This section finds the biaxial strain in the (001) plane at which the in-plane stress of ZrO2 (Pca2_1) comes to 2.41 GPa, within 0.40 GPa, using calculations with PBEsol in the unnamed plane-wave code. Calculations are available only at -1, -0.5, +0.5 and +1 %.

At -1 %, the first calculation gives -4.62 GPa. So far the value is too low. It is known that more stretching needs more tensile stress, and this points to +0.5 % as the next setting. The calculation there gives 2.15 GPa. The target is reached within the tolerance, and the search finishes here.